For CdTe (wurtzite), the question is at which thickness of a film with (10-10) faces the band gap reaches 1.41 eV, within 0.03 eV. Calculations with PBEsol in GPAW answer it one run at a time. The calculations can only be carried out at a fixed set of settings, namely 4, 7.9, 11.9 and 15.9 Å.

The search opens at 15.9 Å, with a result of 1.11 eV.

The first run already used a setting at one end of the available range, and its result came out too low. That leaves only settings on one side to try, so the next run uses 11.9 Å. It gives 1.23 eV.

The direction was right and the step too small. At 7.9 Å, further along, the result is 1.39 eV.

The value now falls within the accepted range around the target, so the search is complete after three runs.

Taken together, the runs described above look like this, listed in the order they were performed.

```
thickness (Å)  band gap (eV)
15.9                    1.11
11.9                    1.23
7.9                     1.39
```